Matching a wanted effective electron mass within crystals that contain silicon

Which of 9 crystals that contain silicon has an effective electron mass of 0.56 mₑ, within 0.02 mₑ? To find out, I calculated the effective electron mass with r2SCAN in the unnamed code for one candidate after another. I took the crystal structures as relaxed with PBEsol and did not relax them again.

For reference, this table shows the band gap of each candidate from earlier calculations.

```
candidate         band gap (eV)
Si2SnO6 (C222)             3.93
SnSiO4 (P2)                2.84
HfSi2O6 (C222)             5.51
LuScSi2O7 (C2)             5.33
MgZn3Si4N8 (P1)            3.98
TiSiSn2O8 (P3m1)           3.73
SiGeSn4N8 (Pm)             1.26
SiGe (R3m)                 0.67
SnSiO4 (C2/m)              3.35
```

Among crystals that contain silicon, the earlier calculations mostly pair a larger band gap with a larger effective electron mass. I applied this rule only to crystals that contain silicon when choosing the next candidate. I calculated SiGeSn4N8 first. The result was 0.19 mₑ. That is too low, so I moved to a crystal with a larger band gap: SnSiO4 (C2/m), at 3.35 eV. It gave 0.57 mₑ. This crystal is the one I was looking for, so the search ends here.